The aim is to identify, among 16 crystals that contain chromium, a crystal whose Debye temperature is 178 K within 30 K. Candidates are calculated sequentially with PET-OMat-S, using UPET.

The mean atomic mass of each candidate is already known and is listed below.

| candidate | structure | mean atomic mass (u) |
|---|---|---|
| CrFeB8 | C2/m | 19.43 |
| VCrN2 | Pmm2 | 32.74 |
| Ta2Nb2CrN5 | P-6m2 | 66.97 |
| TaV2CrC4 | C2/m | 47.86 |
| TiCrC2 | P4/mmm | 30.97 |
| MgCr4CuSe8 | F-43m | 66.26 |
| CrCuTe2 | P-3m1 | 92.69 |
| Ti3CrCN3 | Cm | 31.20 |
| Cr2WMoN4 | Fmm2 | 54.98 |
| ScCr2 | P6_3/mmc | 49.65 |
| CrMoBi4 | P2 | 163.98 |
| TiTaCrN3 | P-3m1 | 53.81 |
| Ti4CrN3 | P6_3/mmc | 35.69 |
| BaCrO3 | cubic perovskite | 47.46 |
| Mg2CrMoN4 | P-6m2 | 31.57 |
| LiCrTe2 | P-3m1 | 78.53 |

The selection relies on a trend seen in earlier results for crystals that contain chromium: a higher mean atomic mass mostly accompanies a lower Debye temperature. The first calculation, for LiCrTe2, gives 286 K. With the value too high, the next choice is CrCuTe2, whose mean atomic mass of 92.69 u is higher. The calculation gives 179 K. This meets the target within the tolerance, and the crystal sought is thus identified.